## Finding a target formation energy among crystals of space group Amm2 that contain bromine

Using PET-MAD-S 1.6 in UPET, we calculate the formation energy of 8 crystals of space group Amm2 that contain bromine one by one until one reaches -1.11 eV/atom, within 0.04 eV/atom. The table below lists the mean nearest-neighbour distance of each candidate, taken from earlier calculations.

```
candidate	mean nearest-neighbour distance (Å)
CsGeIBr2	2.91
CsPbIBr2	3.25
Cs4Au4I3Br9	2.81
CsPbBr3	3.14
Ag2BrCl	2.81
CsSnIBr2	3.17
Cu2BrCl	2.54
Cs2Pb2Br3Cl3	3.05
```

To choose among the candidates, we use what earlier results for crystals of space group Amm2 that contain bromine show: a larger mean nearest-neighbour distance mostly comes with a lower formation energy.

The first candidate is Cs2Pb2Br3Cl3, with a formation energy of -1.71 eV/atom. That is too low, so the next candidate has a smaller mean nearest-neighbour distance: Cs4Au4I3Br9, with 2.81 Å. It gives -1.12 eV/atom. This is close enough to -1.11 eV/atom, so this crystal is the answer to the search.